**Biaxial strain in the (0001) plane as a means of setting the Fermi velocity of YB2 (P6/mmm)**

At which biaxial strain in the (0001) plane does the Fermi velocity of YB2 (P6/mmm) attain 6.565 ×10⁵ m/s, within a tolerance of 0.005 ×10⁵ m/s? This question is addressed by r2SCAN calculations in the unnamed plane-wave code. Runs could be performed exclusively at -3.6, -2.4, -1.2 and 0 %, and no intermediate settings were considered.

At 0 %, the first result is 6.584 ×10⁵ m/s. A result that is too high at the outermost setting leaves only one direction open. The subsequent run therefore used −1.2 %, for which the value was 6.579 ×10⁵ m/s. From a linear estimate through the last two points, the target is expected near −4.6 %. We therefore run at −3.6 %, the closest available setting, and obtain 6.483 ×10⁵ m/s. As the target falls between the values at −3.6 % and −1.2 %, the next calculation is performed at −2.4 %, returning 6.563 ×10⁵ m/s. The value thus meets the target of 6.565 ×10⁵ m/s within the stated tolerance, and the search ends here after four runs. The interpolated setting for exactly 6.565 ×10⁵ m/s is approximately −2.25 %.